At which biaxial strain in the (100) plane does the volume per atom of Zr3HfO8 (Pmm2) come to 10.76 Å³, within 0.03 Å³? We determine this with PBEsol in VASP. Calculations are possible at -2, -1, 0, +1 and +2 % and at no intermediate or further settings.

The first run, at 0 %, gives 11.02 Å³. So far the result is too high, and stretching a crystal usually gives it more volume. The search therefore continues with -2 % and obtains 10.75 Å³. This lies within the tolerance of the target, so the search ends. For exactly 10.76 Å³, interpolation between the runs suggests about -1.93 %.